Finding the biaxial strain in the (0001) plane that gives CoIr2 (CdI2 type) a target Fermi velocity

The goal is a Fermi velocity of 4.327 ×10⁵ m/s, within 0.010 ×10⁵ m/s, for CoIr2 (CdI2 type), and the setting we vary is the biaxial strain in the (0001) plane. All runs use LDA in FLEUR MaX-R8.1. Structure relaxation was done separately with PBEsol before the calculations shown here. Runs are only possible at the following settings: 0, +1, +2 and +3 %.

The search begins at 0 %, where the value is 4.524 ×10⁵ m/s. The first run used the setting at the very end of the range, and its result came out too high. That leaves only the settings on one side of it, so the next run used +2 %, which gave 4.408 ×10⁵ m/s.

The linear estimate from the last two runs is about +3.4 %. The closest setting we can use is +3 %, which yields 4.331 ×10⁵ m/s. This meets the tolerance, and the search is finished.